Matching a wanted density within crystals that contain tungsten

The task is to find, among 14 crystals that contain tungsten, a crystal with a density of 7.8 g/cm³ to within 0.1 g/cm³. Each candidate is calculated in turn with rVV10 in the unnamed code. Each candidate's mean atomic mass, already known, appears in the table below.

| candidate | mean atomic mass (u) |
|---|---|
| WSnSe4 (P3m1) | 103.1 |
| ReW3Te4Se4 (P3m1) | 130.3 |
| Re3WTe4S4 (P3m1) | 115.1 |
| Nb2W2MoS10 (Cm) | 64.7 |
| WSe2 (R3m) | 113.9 |
| NbWS4 (P-6m2) | 67.5 |
| PdWSe2S2 (Cm) | 85.4 |
| Ti3WTe2Se5S (P3m1) | 84.1 |
| WSe2 (Pmn2_1) | 113.9 |
| WTe2 (Pmn2_1) | 146.3 |
| NbWMo2Te8 (P-6m2) | 124.1 |
| WMo3S8 (Imm2) | 60.7 |
| Ta2W2Te5S3 (P3m1) | 122.0 |
| WMo3Te4Se4 (P3m1) | 108.2 |

The choice of candidates was guided by earlier results for crystals that contain tungsten, in which a higher mean atomic mass mostly came with a higher density. The first candidate is WMo3S8, whose density comes out as 5.4 g/cm³. Since the result lies below the target, we turn to a crystal with a higher mean atomic mass, namely WSnSe4 (103.1 u), which yields 7.0 g/cm³. Following a linear estimate of about 124.3 u for the mean atomic mass, we choose NbWMo2Te8, the closest remaining candidate at 124.1 u, and obtain 7.6 g/cm³. A linear estimate from the last two results places the target near a mean atomic mass of 131.1 u, so we take ReW3Te4Se4, the closest remaining candidate at 130.3 u, which yields 9.0 g/cm³. The guiding rule, applied to the results gathered so far, narrows the mean atomic mass of the wanted crystal to the range from 124.1 u to 130.3 u. None of the candidates left to try falls within it, so the screening stops short of its aim, the nearest value being the 7.6 g/cm³ found for NbWMo2Te8.